## Dependence of the volume per atom of MoSiGe (I4mm) on the biaxial strain in the (001) plane

The aim is to find the biaxial strain in the (001) plane at which the volume per atom of MoSiGe (I4mm) reaches 14.7 Å³, within 0.1 Å³. Calculations with PET-OMAD-S in UPET 0.3.1 are used to answer this. Calculations are available only at the settings -3, -1.5, 0, +1.5 and +3 %.

A first calculation at 0 % gives a value of 14.0 Å³. The value so far is too low. Since stretching a crystal usually gives it more volume, the next run used +3 %, which gave 14.7 Å³. That result is within the tolerance, and the search is complete after two runs.